Problem: at which thickness of a film with (11-20) faces does the minimum direct gap of AlH3 (R-3c) reach 3.178 eV, within 0.050 eV? We answer this with HSE06@PBE calculations in GPAW. The crystal structures used here had previously been relaxed with PBE. Calculations are available only at the following settings: 4.5, 6.7, 9 and 11.2 Å.

To start, we try 6.7 Å, which gives 3.652 eV. The value is too high, but one result does not show the direction. A second run at 4.5 Å gives 4.190 eV. Wrong direction, then. A run at 9 Å, on the opposite side, gives 3.373 eV. Still short of the target, so we continue to 11.2 Å, which gives 3.183 eV. With this result inside the tolerance, the search ends after four runs.